### Finding the share of In replaced by Al at which InP (wurtzite) attains a target mean nearest-neighbour distance

The question here is at which share of In replaced by Al the mean nearest-neighbour distance of InP (wurtzite) reaches 2.47 Å, within 0.01 Å. I answered it with PET-OMAD-S calculations in UPET. I could run the calculations only at the following settings: 0, 16.7, 50, 83.3 and 100 %.

At 0 %, the first calculation yielded 2.54 Å. At the extreme setting used first, the result came out too high. This left settings on one side only, and the following run, at 16.7 %, gave 2.47 Å. This falls within the tolerance, and the search was complete.